ZrMoP (P-62m): the biaxial strain in the (0001) plane required for a prescribed in-plane stress

Calculations at the PBEsol level in VASP were used to locate the biaxial strain in the (0001) plane at which ZrMoP (P-62m) attains an in-plane stress of −4.96 GPa, to within 0.70 GPa. Runs can be carried out only at -1.6, -0.8, +0.8 and +1.6 %, with no intermediate settings.

Starting at +1.6 %, we obtain 6.21 GPa. It is known that more stretching needs more tensile stress. As the value reached so far is too high, the search moves to the side this points to, where +0.8 % gives 3.20 GPa. From a straight line through the last two points, the target should lie at roughly −1.37 %. The run at −1.6 %, the nearest setting available, yields −6.78 GPa. A straight line through the last two runs reaches the target at about −1.16 %. The nearest available setting is −0.8 %, which gives −3.34 GPa. The target of −4.96 GPa lies between the results for the neighbouring settings −1.6 % and −0.8 %, but neither result is within the tolerance. The closer of the two is −0.8 %, with −3.34 GPa, and a straight line between the two results reaches the target at about −1.18 %.